This search determines the thickness of a film with (11-20) faces that brings the surface energy of Li2HCl (R-3m) to 0.29 J/m², within 0.01 J/m². Calculations use r2SCAN and are performed in GPAW 26.7.0. Runs are available only at the following settings: 5, 8.3, 11.6 and 15 Å.

At 11.6 Å, the calculated value is 0.31 J/m². Since the value exceeds the target and a single point gives no slope, a run at 5 Å follows. Result: 0.42 J/m². Since the last step increased the deviation, the search moves to 15 Å, on the other side. It gives 0.29 J/m². This is within the tolerance, and the search ends.